Target strain normal to the plane for WC (WC type) through adjustment of the biaxial strain in the (0001) plane

The question here is at which biaxial strain in the (0001) plane the strain normal to the plane of WC (WC type) reaches -0.180 %, within 0.030 %. We answer it with r2SCAN calculations in GPAW. The choice is limited to -1, -0.5, +0.5 and +1 %. Runs at other settings are not possible.

At -1 %, the first calculation gives 0.344 %.

The result so far is too high, and a crystal that is stretched in a plane usually gets thinner across it. On that basis the search continues with -0.5 %, which returns 0.170 %.

Following a straight line through the last two runs leads to roughly +0.51 %. The closest available setting, +0.5 %, yields -0.163 %.

That is close enough to the target of -0.180 %, and the search stops after three runs.